Which pressure gives W2Te3Se (P3m1) a mean nearest-neighbour distance of 2.6378 Å, within 0.0010 Å? Runs with PBE+D3(BJ) in the unnamed code are carried out until this is settled. Each run must use one of the following settings: 0, 2, 4 and 6 GPa.

The first run, at 0 GPa, gives 2.6637 Å. It is known that pressure usually brings the atoms closer together. With the present value too high, the search therefore continues with 4 GPa, and the result is 2.6461 Å. A straight line through the last two runs reaches the target at about 5.9 GPa. The nearest available setting is 6 GPa, which gives 2.6384 Å. This agrees with the target of 2.6378 Å within the tolerance, which concludes the search after three runs.